Which of 13 crystals of space group I-4m2 that contain carbon reaches a formation energy of 0.46 eV/atom? A deviation of up to 0.04 eV/atom is accepted. The candidates are calculated one after the other, using PET-OMAD-S in UPET.

Known values of the volume per atom from earlier calculations are listed for all candidates.

| candidate | volume per atom (Å³) |
|---|---|
| Lu2H2C | 19.02 |
| Si12Sn3C | 20.79 |
| Ge2Sn3C | 23.75 |
| W2Si3C5 | 11.32 |
| Ge3Pb5C2 | 25.74 |
| Hf4CN | 15.81 |
| ZrZnAgC2 | 18.31 |
| Si3GeC2 | 13.20 |
| Ta3WSi4C8 | 12.02 |
| TiSiC | 11.46 |
| Ge2Pb3C | 26.78 |
| Ge4SnC | 20.31 |
| ZrTa3Si4C8 | 12.42 |

Earlier results for crystals of space group I-4m2 that contain carbon show a trend. Those with a larger volume per atom mostly have a higher formation energy. This guides the choice of candidates.

Run 1: Ge3Pb5C2. Result: 0.86 eV/atom. The last result is too high. A crystal with a smaller volume per atom is next. This is Si12Sn3C, with a volume per atom of 20.79 Å³. It gives 0.23 eV/atom. Linear estimate: volume per atom of about 22.60 Å³. Nearest remaining candidate: Ge2Sn3C, at 23.75 Å³. Result: 0.44 eV/atom. The condition is fulfilled by this crystal. No further candidates are examined.